Which of the crystals that contain selenium has the wanted minimum direct gap

The task is to find, among 14 crystals that contain selenium, a crystal with a minimum direct gap of 1.50 eV, give or take 0.05 eV. We compute the candidates one by one with PBE+D3(BJ) in SIESTA. The table lists the volume per atom of each candidate from earlier calculations.

```
candidate   structure  volume per atom (Å³)
Se5S               C2                  24.5
GaInSe2        Pmn2_1                  27.5
MgHgTeSe         Pmm2                  31.0
Zn2SeS          P-4m2                  21.0
MgZn2HgSe4       Pmm2                  24.9
La4MgHgSe8        I-4                  25.7
Zn7Se6S          Imm2                  22.7
AlAgSe2         I-42d                  24.7
In4Se3S          P3m1                  28.7
In4Se3S            Cm                  28.9
Ga4Te2SeS        P3m1                  26.6
Mg3Ag2Se4       P-43m                  25.6
Cd2TeSe          P3m1                  31.2
ZnBi2Se4         R-3m                  25.7
```

For crystals that contain selenium, those with a larger volume per atom mostly have a smaller minimum direct gap. We use this to choose the next candidate. We start with Se5S, which gives 0.57 eV. That falls short. A smaller volume per atom should help, so we take Zn2SeS with 21.0 Å³. It yields 1.82 eV. A line through the last two points suggests a volume per atom of roughly 21.9 Å³. Among those left, Zn7Se6S is closest at 22.7 Å³ and gives 1.47 eV. Zn7Se6S reaches 1.47 eV and meets the target. In all, three runs were needed.